Runs at different values of the share of Th replaced by Y were performed with r2SCAN in the unnamed plane-wave code in order to bring the Young's modulus of Th (fcc) to 73.7 GPa, within 2.0 GPa. The set of settings for which runs are possible is limited to 25, 50, 75 and 100 %.

The initial run is performed at 100 % and gives 45.8 GPa. Since the value at the extreme setting used first was too low, the search was continued on the only remaining side, with 50 %. A value of 74.2 GPa was obtained. The target value, 73.7 GPa, is thus reached within the tolerance, and the search was stopped. By interpolating between the calculated points, a setting of about 50.9 % is estimated for a value of exactly 73.7 GPa.